This search determines the biaxial strain in the (001) plane that brings the density of Li2Ga2Se3S (Cm) to 3.87 g/cm³, within 0.01 g/cm³. Calculations use PBEsol and are performed in GPAW 26.7.0. Runs are available only at the following settings: -1, 0, +1 and +2 %.

The first run is made at 0 % and gives 3.95 g/cm³.
As stretching a crystal usually lowers its density, a value that is too high indicates on which side to continue. The next run uses +2 % and yields 3.87 g/cm³.
This meets the target within the tolerance, which concludes the search.